The task: find among 13 crystals that contain sulfur one whose formation energy is -2.0318 eV/atom, within 0.0700 eV/atom. I worked through the candidates one at a time with r2SCAN in VASP. The table gives the mean atomic mass of each candidate, which I knew beforehand:

| candidate | mean atomic mass (u) |
|---|---|
| AlCuTeS (P-4) | 62.55 |
| Cd4Te2SeS (Pm) | 101.98 |
| In2CdS4 (Aem2) | 67.18 |
| Hg3SnTe2S2 (P4/mmm) | 129.97 |
| Cd12Te2SeS9 (P31m) | 82.15 |
| Zr2Si2SO7 (Cm) | 31.89 |
| Zn4Te2SeS (P-42m) | 78.47 |
| Sn8Te4SeS3 (R-3m) | 102.20 |
| HgPbS2 (P3m1) | 117.98 |
| CuRh2S4 (spinel) | 56.80 |
| TiCu2HgS4 (I-42m) | 62.97 |
| Mg2SnPbS4 (Cmmm) | 62.84 |
| KScS2 (R-3m) | 37.04 |

Among crystals that contain sulfur, earlier results suggest that a higher mean atomic mass mostly goes with a higher formation energy. That gave me a way to choose.

1. The first candidate is Mg2SnPbS4, and its formation energy comes out as -0.9452 eV/atom.
2. The value is too high, so the next candidate has a lower mean atomic mass: Zr2Si2SO7, at 31.89 u, giving -3.0478 eV/atom.
3. The linear estimate from the last two results is a mean atomic mass of about 46.85 u. KScS2, with 37.04 u, is nearest among those left and gives -2.0421 eV/atom.

This crystal fits the target of -2.0318 eV/atom, and I stopped there after three runs.